Among 11 crystals of three elements, one with a minimum direct gap within 0.1 eV of 4.0 eV is sought. Calculations are performed with GLLB-SC in GPAW 26.7.0 for a single candidate at a time. Structural relaxation was carried out beforehand with a different method, PBE. Known values of the mean atomic mass are listed for each candidate in the table below.

```
candidate          mean atomic mass (u)
Zr5SnN8 (R-3m)                       49
Ca2NF (P-3m1)                        28
SnSO (P2_13)                         56
GaCuO2 (P6_3/mmc)                    41
Al2GaAs3 (P3m1)                      58
Ge2TeS (Cm)                          76
GaInP2 (P-4m2)                       62
NaCuO2 (C2/m)                        30
Ga4As3P (Amm2)                       67
HfSi5C6 (P3m1)                       33
AlIn3O6 (R3)                         47
```

Since earlier results for crystals of three elements show a smaller minimum direct gap mostly where the mean atomic mass is higher, the candidates are chosen with this in view.

The first candidate is GaCuO2, with a calculated minimum direct gap of 2.7 eV. As the result falls short of the target, the next candidate should have a lower mean atomic mass. Ca2NF, at 28 u, is chosen and yields 4.0 eV. It is thus the crystal that was sought, and the search ends here.